The question is which of 11 crystals that contain niobium has a mean nearest-neighbour distance of 1.7040 Å, within 0.0400 Å. The mean nearest-neighbour distance is calculated for one candidate at a time with SevenNet-l3i5 in SevenNet.

Already known for all candidates is the mean atomic mass. It appears in the table.

| candidate | structure | mean atomic mass (u) |
|---|---|---|
| HfTa3NbC5 | I4mm | 87.4 |
| Ta2Nb3C5 | C2/m | 70.1 |
| Sr2TiNbO6 | P4/mmm | 41.2 |
| NbVO5 | Pmn2_1 | 32.0 |
| HfNb2V2N5 | I4mm | 53.6 |
| NbMo3 | Cmmm | 95.2 |
| Nb3Te4 | P6_3/m | 112.7 |
| Nb2WCN2 | Cm | 68.3 |
| NbSiC2 | P6_3mc | 36.3 |
| NbP2O6 | Pbca | 27.9 |
| TaNbC | P3m1 | 95.3 |

This search draws on earlier results for crystals that contain niobium. In those, the mean nearest-neighbour distance was mostly larger when the mean atomic mass was higher. The next candidate is chosen accordingly.

Candidate one is NbMo3. The calculated value is 2.7165 Å.

This is above the target. The next candidate should have a lower mean atomic mass. The choice is NbP2O6 (27.9 u), which gives 1.7151 Å.

This crystal is the one that was looked for.